Runs with PET-OMat-S in UPET 0.3.1 are used to find the biaxial strain in the (0001) plane at which Al2Cu (P-3m1) reaches a volume per atom of 15.082 Å³. A deviation of up to 0.040 Å³ is accepted. Calculations are available only at -2, -1, 0, +1 and +2 %.

The first run is at 0 %. It gives 14.651 Å³. A result that is too low calls for a change of setting. The change is chosen because stretching a crystal usually gives it more volume. +1 % is taken next. It yields 14.850 Å³.

A straight line through the last two runs reaches the target at about +2.2 %. The nearest available setting is +2 %. It gives 15.070 Å³. The result matches the target of 15.082 Å³ within the tolerance. No further run is needed.